A survey of crystals that contain oxygen in pursuit of a target maximum zone-centre phonon frequency without LO shift

Among 10 crystals that contain oxygen, the search is for a crystal with a maximum zone-centre phonon frequency without LO shift of 771.4 cm⁻¹, allowing 10.0 cm⁻¹. Each candidate's maximum zone-centre phonon frequency without LO shift is computed in turn with SevenNet-0 in SevenNet 0.13.0. For each candidate, the mean nearest-neighbour distance is already known from previous calculations:

| candidate | structure | mean nearest-neighbour distance (Å) |
|---|---|---|
| K2Sr2Si2O7 | P-3 | 1.9100 |
| TaInSi2O8 | I-4m2 | 1.7221 |
| La2ScAlO6 | P4/mmm | 2.0851 |
| Ba2TiPbO6 | P4mm | 2.1649 |
| Hf2NbGeO8 | C2/m | 2.1610 |
| Ba3Zr2HfO9 | Cmmm | 2.2841 |
| Sc2Zr2O7 | Fd-3m | 2.1292 |
| KZr2FeO6 | Amm2 | 2.0928 |
| K2NbSbO6 | Fm-3m | 2.1881 |
| LiScN2O7 | C2 | 1.4766 |

In crystals that contain oxygen, as earlier calculations show, a larger mean nearest-neighbour distance mostly coincides with a lower maximum zone-centre phonon frequency without LO shift. The search takes this tendency as its guide. For Ba3Zr2HfO9, the first crystal examined, the result is 735.6 cm⁻¹. The result falls short of the target, and the search turns to a smaller mean nearest-neighbour distance. The choice is K2NbSbO6, at 2.1881 Å, which yields 774.9 cm⁻¹. This crystal is therefore the one sought, and the search ends here.